The aim here is to find the pressure at which Ti2AlCu (Pmmm) has a density of 5.56 g/cm³, within 0.03 g/cm³. The density was calculated with PBEsol in VASP. Runs could be performed only at 0, 4, 8, 12 and 16 GPa.

The first run, at 0 GPa, gives 5.26 g/cm³. Our value is too low. We know that pressure raises the density, so the next setting to try is 4 GPa, and it yields 5.42 g/cm³.

A straight line through the last two runs reaches the target at about 7.5 GPa. The nearest available setting is 8 GPa, which gives 5.56 g/cm³. This value is close enough to the target of 5.56 g/cm³, and no further runs are needed.